This entry records a search among 8 indium-doped crystals that contain nitrogen for one with a change in volume per atom of 2.697 %, to within 0.090 %. Candidates are calculated one after another using PBE in GPAW. Earlier calculations provide the distance to the site's neighbours for every candidate, as given in the following table.

| candidate | crystal structure | defect | mean distance to neighbours (Å) |
|---|---|---|---|
| Si5GeN8 | Pm | In-doped, cell of 42 atoms | 2.0401 |
| Si3Ge3N8 | Cc | In-doped, cell of 28 atoms | 2.0626 |
| Ge3N4 | P6_3/m | In-doped, cell of 28 atoms | 2.0581 |
| MgGeN2 | P3m1 | In-doped, cell of 36 atoms | 2.0642 |
| Si3N4 | Fd-3m | In-doped, cell of 28 atoms | 2.1191 |
| CdGeN2 | R3m | In-doped, cell of 28 atoms | 2.1443 |
| ZnSiN2 | P3m1 | In-doped, cell of 36 atoms | 2.1023 |
| MgZrN2 | R-3m | In-doped, cell of 28 atoms | 2.3207 |

Previous results for indium-doped crystals that contain nitrogen point to an opposing tendency, namely that a larger distance to the site's neighbours mostly accompanies a smaller change in volume per atom. This informs the choice. Starting with In-doped CdGeN2, the result was 0.789 %. Too low. Following the rule of thumb, In-doped Si5GeN8 was chosen next for its smaller distance to the site's neighbours of 2.0401 Å, and it gave 3.222 %. Drawing a straight line through the previous two results pointed to a distance to the site's neighbours of about 2.0626 Å. Among those left, In-doped Si3Ge3N8 (2.0626 Å) was closest. Its result was 2.987 %. A linear estimate from the last two results placed the target at a distance to the site's neighbours of about 2.0904 Å. The nearest candidate left was In-doped ZnSiN2 (2.1023 Å), which gave 2.701 %. The result matches the target of 2.697 %, so this is the crystal that was looked for. The search took four runs.